Among 14 crystals with the zinc-blende structure, we look for a lattice parameter a of 5.883 Å, within 0.080 Å, by computing one candidate at a time with LDA in GPAW. All candidates come with a known mean atomic mass, given in the following table.

```
candidate  mean atomic mass (u)
LiF                          13
CaTe                         84
CuS                          48
CdTe                        120
ZnSe                         72
GaAs                         72
GaS                          51
HS                           17
HgS                         116
GePb                        140
NiSb                         90
GeC                          42
GeS                          52
BeO                          13
```

Among crystals with the zinc-blende structure, earlier results indicate that the mean atomic mass and the lattice parameter a mostly rise together, with a higher mean atomic mass pointing to a larger lattice parameter a. This guides the search. For BeO, the first candidate, the calculation gives 3.783 Å. A higher mean atomic mass should raise the result, so we calculate HgS, with 116 u, and find 5.824 Å. The value matches the target of 5.883 Å within the tolerance, so this crystal ends the search after two runs.